### Tuning the minimum direct gap of CdCO3 (R-3c) by biaxial strain in the (0001) plane

Runs with rVV10 in Quantum ESPRESSO 7.5 are used to find the biaxial strain in the (0001) plane at which CdCO3 (R-3c) reaches a minimum direct gap of 3.17 eV. A deviation of up to 0.02 eV is accepted. Runs are possible only at 0, +1.5, +3 and +4.5 %.

The first run, at +1.5 %, gives 3.33 eV.

Too high so far. To find the direction, we try +3 %. The result is 3.17 eV.

This is within the tolerance of the target, 3.17 eV. The search ends here, after two runs.